We want the biaxial strain in the (100) plane at which Sc3In2N5 (Immm) has a volume per atom of 12.03 Å³, to within 0.05 Å³. The runs below use r2SCAN in the unnamed code. Keep in mind that the calculations are available at -1.5, 0, +1.5 and +3 % and at no other settings.

Starting at 0 %, we obtain 11.90 Å³. At this point the result is too low. It is known that stretching a crystal usually gives it more volume. Following that, the next run uses +3 %, and the value there is 12.45 Å³. Since the results at 0 % and +3 % bracket the target, we try +1.5 %, which lies between them. The result is 12.17 Å³. The target of 12.03 Å³ is bracketed by 0 % and +1.5 %, two neighbouring settings, and no available setting hits it within the tolerance. We report 0 % as the closest, at 11.90 Å³. Drawing a straight line between the two results gives a crossing at about +0.7 %.